The question is which of 9 crystals that contain nickel has a mean nearest-neighbour distance of 2.17 Å, within 0.02 Å. I calculated the mean nearest-neighbour distance one candidate at a time with PET-MAD-S 1.6 in UPET.

I started from the mean atomic mass, which is known for all candidates:

\begin{tabular}{lr}
\hline
candidate & mean atomic mass (u) \\
\hline
CoNi2S4 (spinel) & 43.5 \\
NbNiSi4 (F222) & 44.0 \\
AlNiCu2 (F-43m) & 53.2 \\
Al2CoNi (Pmm2) & 42.9 \\
NiS (NiAs type) & 45.4 \\
CoNiSi2 (Pmn2\_1) & 43.4 \\
MgAlNi6C2 (P4/mmm) & 42.7 \\
ZnInNiBi (P3m1) & 112.0 \\
CaNi2P2 (I4/mmm) & 43.9 \\
\hline
\end{tabular}

Earlier results for crystals that contain nickel suggest that the mean nearest-neighbour distance is mostly larger when the mean atomic mass is higher. That guided my choice. I started with NbNiSi4, which gives 2.56 Å. Since the value is too high, the next choice is MgAlNi6C2, whose mean atomic mass is lower at 42.7 u. The result is 2.03 Å. To bring the value up, CoNi2S4 is chosen for its higher mean atomic mass (43.5 u). Result: 2.16 Å. This is the one, and the search ends here.